In this exercise we ask at which strain along [0001] under uniaxial stress the band gap of ScAl2In3N6 (P3m1) reaches 0.688 eV, within 0.020 eV. We answer it with PBEsol calculations in GPAW. The available settings are limited to 0, +1.5, +3 and +4.5 %.

At 0 %, the first calculation gives 0.772 eV. We began at one end of the range and got a value above the target. The search can only continue in one direction now. Trying +1.5 % gives 0.684 eV.

The result falls within the tolerance, so the search is finished after two runs. For the record, interpolation between the runs puts exactly 0.688 eV at roughly +1.43 %.